# Which of the crystals of space group Pm has the wanted maximum zone-centre phonon frequency without LO shift

Among 8 crystals of space group Pm, which one has a maximum zone-centre phonon frequency without LO shift of 577 cm⁻¹ to within 10 cm⁻¹? We calculate the maximum zone-centre phonon frequency without LO shift with MACE-MPA-0 in MACE, taking one candidate at a time. The following table gives the mean nearest-neighbour distance for each candidate. All values come from earlier calculations.

| candidate | mean nearest-neighbour distance (Å) |
|---|---|
| Zr2HfTiSi4 | 2.55 |
| Ni3Pd2Pt3Si4 | 2.35 |
| Si4GeSnN8 | 1.77 |
| Al2Ga2Sb3N | 2.32 |
| Nb2W2Si7Ge | 2.62 |
| TaW5Mo2 | 2.73 |
| NiPtIr2Si4 | 2.39 |
| Co3Ni3Pd2 | 2.51 |

Among crystals of space group Pm, a larger mean nearest-neighbour distance mostly goes with a lower maximum zone-centre phonon frequency without LO shift, as earlier results show. This tells us which candidates to try first.

The first candidate is NiPtIr2Si4. Its maximum zone-centre phonon frequency without LO shift is 422 cm⁻¹. The result lies below the target, and we therefore turn to a crystal with a smaller mean nearest-neighbour distance: Al2Ga2Sb3N, whose mean nearest-neighbour distance is 2.32 Å. It gives 578 cm⁻¹. Since the result falls within the tolerance, the search ends with this crystal.